**Matching a target formation energy among crystals that contain cadmium**

We search 11 crystals that contain cadmium for one with a formation energy of -2.35 eV/atom within 0.03 eV/atom, calculating the formation energy with PBE+U in VASP 6.6.1 for one candidate at a time.

The table collects the mean atomic mass of the candidates, which we know before starting.

```
candidate           mean atomic mass (u)
V2CdCoO7 (Ima2)                     35.0
V2MnCdO6 (Pc)                       36.5
GaCd2FeO5 (Cc)                      47.8
Cr2CdNiO6 (P1)                      37.1
CaCr4CdO8 (Pmmn)                    34.9
Cr2CdAs2O10 (Fddd)                  35.1
VCd3Fe3O8 (C2/m)                    45.6
BaCdFe4O8 (Imm2)                    42.9
Na2CdFeF7 (Imma)                    31.6
Cd4Fe6SbO12 (Fmm2)                  47.8
Mn4CdO8 (R-3m)                      35.4
```

We rely on earlier results for crystals that contain cadmium, in which a higher mean atomic mass mostly accompanies a higher formation energy, to select among the candidates.

Starting with VCd3Fe3O8, we find a formation energy of -1.60 eV/atom. The value exceeds the target, and we choose CaCr4CdO8, whose mean atomic mass is lower at 34.9 u. It gives -2.39 eV/atom. The last two results place the target at a mean atomic mass of about 35.4 u on a straight line. Nearest among the remaining crystals is Mn4CdO8 (35.4 u), which gave -1.79 eV/atom. Since the result is too high, the next candidate has a lower mean atomic mass. For V2CdCoO7 (35.0 u), we obtain -1.95 eV/atom. Search terminated without result. From the results so far and the search rule, the sought crystal should have a mean atomic mass between 34.9 u and 35.0 u. None of the untried candidates falls in this interval. Closest value obtained: -2.39 eV/atom, for CaCr4CdO8.